# Selecting from crystals of space group P-62m by c-axis phonon-limited resistivity at 300 K

Problem: which of the 12 crystals of space group P-62m has a c-axis phonon-limited resistivity at 300 K of 15.39 μΩ cm, to within 3.00 μΩ cm? The c-axis phonon-limited resistivity at 300 K is calculated with r2SCAN in the unnamed code, one candidate at a time.

For reference, earlier calculations provide the Drude plasma energy of every candidate:

```
candidate  Drude plasma energy (eV)
Ta2VN3                          2.9
Pt5Mo                           3.9
ScHf5                           3.4
ScTi5                           3.0
AlAg5                           7.6
CoRu2                           4.6
AlCu5                           8.0
Pd5Mo                           3.1
Ta2NbN3                         3.2
Rh5Mo                           5.3
PtRu2                           5.7
TaN                             3.3
```

Earlier results suggest that, for crystals of space group P-62m, a higher Drude plasma energy usually comes with a lower c-axis phonon-limited resistivity at 300 K, so we choose accordingly.

The first candidate is Pd5Mo. Its c-axis phonon-limited resistivity at 300 K comes out at 44.32 μΩ cm. Too high. We therefore take Rh5Mo, whose Drude plasma energy is higher (5.3 eV), and obtain 12.68 μΩ cm. This crystal therefore meets the requirement, which ends the search.